At what biaxial strain in the (001) plane is the density of CdS (zinc blende) equal to 4.712 g/cm³, within 0.009 g/cm³? Stillinger-Weber calculations in LAMMPS 22 Jul 2025 give the answer. The available settings are 0, +1, +2 and +3 %, and no others can be run.

Starting at 0 % gives 4.830 g/cm³.

The current value is too high. It is known that stretching a crystal usually lowers its density. This points to +2 %, and the run there gives 4.709 g/cm³.

The result lies within the tolerance, so no further run is needed.